## Finding a set formation energy among crystals with the half-Heusler structure that contain tin

This search covers 13 crystals with the half-Heusler structure that contain tin. The target formation energy is -0.9136 eV/atom, within 0.0300 eV/atom. Candidates are calculated one after the other with MACE-MPA-0 in MACE. Earlier calculations give the volume per atom of each candidate. The table lists them.

```
candidate,volume per atom (Å³)
YPdSn,25.0
ThPdSn,26.3
MgAuSn,23.0
NiSnSb,21.8
ScAuSn,23.2
ScPdSn,22.3
CePdSn,25.9
LuAuSn,24.4
NiSnC,14.2
HfNiSn,19.0
LiTbSn,24.1
LaPdSn,27.7
TiFeSn,18.0
```

For crystals with the half-Heusler structure that contain tin, earlier results link volume per atom and formation energy. A larger volume per atom mostly comes with a lower formation energy. The choice below follows this. Run 1 is for LuAuSn. It gives -0.8237 eV/atom. The last result is too high, so the search moves to a larger volume per atom. CePdSn (25.9 Å³) gives -0.8153 eV/atom. The result for CePdSn moved away from the target. This goes against the rule of thumb. So the volume per atom is not all that counts. The search goes on. Since the value is too high, we pick ThPdSn, whose volume per atom is larger at 26.3 Å³. The calculation gives -0.9038 eV/atom. This crystal meets the target. The search is complete.